Calculations with HSE06@PBE in GPAW are used to find, among 13 films with (11-20) faces that contain phosphorus, a crystal whose ionisation energy equals 5.77 eV to within 0.06 eV. Only one candidate is calculated at a time. The crystal structures were relaxed beforehand with LDA.

Values of band gap from earlier calculations are given below for all candidates.

```
candidate,crystal structure,film,band gap (eV)
Al2AsP(11-20),P3m1,7.8 Å,2.49
AlGa2P3(11-20),P3m1,5.7 Å,1.07
GaAlP2(11-20),P3m1,5.7 Å,1.86
In3AsP2(11-20),P3m1,8.3 Å,1.82
Ga3AsP2(11-20),P3m1,3.9 Å,2.42
B2PN(11-20),R3m,8.6 Å,1.09
Ba2PCl(11-20),R-3m,9.1 Å,1.84
Al2GaP3(11-20),P3m1,3.8 Å,2.90
GaBP2(11-20),R3m,7.0 Å,1.45
GaP(11-20),wurtzite,7.6 Å,2.44
Al2Ga2In2As5P(11-20),–,"8 Å, P at the surface",1.74
NaSnP(11-20),P6_3mc,5.8 Å,1.45
Ga2AsP(11-20),R3m,7.8 Å,1.68
```

Candidates were chosen with reference to earlier results for films with (11-20) faces that contain phosphorus, which show that a larger band gap mostly goes with a higher ionisation energy. A first calculation is performed for B2PN(11-20) and yields an ionisation energy of 5.17 eV. Since the value is too low, the search moves to a larger band gap. For GaBP2(11-20), with 1.45 eV, 5.77 eV is obtained. This crystal is thus the one sought, and no further candidates were calculated. In total, two runs were made.